### Finding the biaxial strain in the (0001) plane that gives GaIn2N3 (P-3m1) a chosen minimum direct gap

We want the biaxial strain in the (0001) plane at which GaIn2N3 (P-3m1) has a minimum direct gap of 0.67 eV. A deviation of up to 0.01 eV is acceptable. The calculations use LDA in Quantum ESPRESSO 7.5. The crystal structures were relaxed beforehand with PBEsol. Runs are available only at -2, -1, 0 and +1 %.

At -2 %, the first run yields 0.80 eV. The search starts at the edge of the range of settings. That first value is already too high. So every remaining candidate lies on one side. Next comes 0 %. The result is 0.67 eV. So 0 % is the answer: it gives 0.67 eV. The search used two runs.